Search over biaxial strain in the (0001) plane for a target minimum direct gap of YAlN2 (P3m1)

Which biaxial strain in the (0001) plane gives YAlN2 (P3m1) a minimum direct gap of 3.95 eV within 0.04 eV? Calculations with HSE06@PBE in GPAW 26.7.0 answer this. The geometries come from a prior relaxation with PBEsol. Only -2, -1, 0, +1 and +2 % can be used as settings for the runs.

At 0 %, the first calculation yields 3.59 eV. The value is below the target. To see the direction of change, the next run is at -2 %, which gives 3.93 eV. The tolerance is met, and the search concludes.